## Finding the biaxial strain in the (001) plane that gives FeNi3Pt (I4mm) the wanted strain normal to the plane

At which biaxial strain in the (001) plane does the strain normal to the plane of FeNi3Pt (I4mm) come to -1.4 %, within 0.3 %? Calculations with PET-OMat-S in UPET answer this. For this exercise, the available settings are limited to -2, -1, +1 and +2 %.

The search begins at -2 %, which gives 2.6 %. So far the result is too high, and it is known that a crystal that is stretched in a plane usually gets thinner across it. The search therefore continues with -1 % and obtains 1.3 %.

From a linear estimate based on the last two runs, the target lies near +1.1 %. The closest setting we can use is +1 %, giving -1.4 %. With this, the result is within the tolerance and we stop after three runs.